At which biaxial strain in the (0001) plane does the density of V2CO (R-3m) reach 6.09 g/cm³, to within 0.02 g/cm³? Calculations with PBE in SIESTA answer this. No setting other than -4.5, -3, -1.5 and 0 % can be run.

The search begins at 0 %, which gives 5.76 g/cm³. −1.5 % is tried next because the value so far is too low and stretching a crystal usually lowers its density. The result is 5.87 g/cm³. A straight line through the two latest points meets the target at roughly −4.5 %. Next is −4.5 %, the nearest available, giving 6.09 g/cm³. That is within the tolerance, so the search ends here.

For reference, the runs above in the order they were made.

| strain (%) | density (g/cm³) |
|---|---|
| 0 | 5.76 |
| −1.5 | 5.87 |
| −4.5 | 6.09 |